Question: which of 12 crystals of space group R3m reaches a minimum direct gap of 1.01 eV, within 0.08 eV? I compute candidates one by one using PBEsol in GPAW 26.7.0. Before these calculations, all structures were relaxed with r2SCAN.

Below, I list the known mean atomic mass of every candidate.

```
candidate,mean atomic mass (u)
AlInP2,50.94
BaSbH,86.70
MgZnS2,38.45
MgZnSe2,61.91
AlInAs2,72.91
GaAlP2,39.66
GaBSbAs,69.30
ZnBeS2,34.63
GeSnTeSe,99.48
Al2SbP,51.67
InAlSb2,96.33
ZnCdSeS,72.21
```

Guide for the choice: in earlier results for crystals of space group R3m, crystals with a higher mean atomic mass have mostly had a smaller minimum direct gap.

1. I start with MgZnS2, which gives 2.31 eV.
2. That is too high, so I turn to a crystal with a higher mean atomic mass: ZnCdSeS, at 72.21 u. It gives 1.02 eV.

This crystal fits the requirement. Search complete.